# On the biaxial strain in the (0001) plane at which MgZn6Se7 (R3m) attains a prescribed volume per atom

The question is at which biaxial strain in the (0001) plane the volume per atom of MgZn6Se7 (R3m) reaches 23.8 Å³, to within 0.1 Å³. Calculations with VASP 6.6.1 at the PBE level are used to answer it. Calculations are, however, available only at -0.8, 0, +0.8 and +1.6 %, so the answer must be drawn from these settings alone.

Starting at 0 %, one obtains 24.1 Å³. -0.8 % is the setting taken next. The reasoning is straightforward: the value is at present too high, and stretching a crystal usually gives it more volume. At -0.8 % the calculation gives 23.8 Å³. The target of 23.8 Å³ is thereby met to within the tolerance, and the search stops here.